We want to know the biaxial strain in the (110) plane for which the in-plane stress of RbCl (CsCl type) comes to -0.57 GPa within 0.09 GPa. Calculations with PBEsol, carried out in VASP, will tell us. The calculations in this exercise can only be run at the following settings: -2.4, -1.2, +1.2 and +2.4 %.

Our first run is at +1.2 %, and it comes out at 0.42 GPa.
Since the value is too high and more stretching needs more tensile stress, there is no need to test settings on the other side. The next run, at -2.4 %, produces -1.11 GPa.
The linear estimate based on the last two runs is about -1.1 %. Since -1.2 % is the nearest setting we have, we run there and find -0.51 GPa.
This result is within the tolerance, which completes the search.

Here are all the runs from this section, listed in the order they were carried out.

```
strain (%)  in-plane stress (GPa)
1.2                          0.42
-2.4                        -1.11
-1.2                        -0.51
```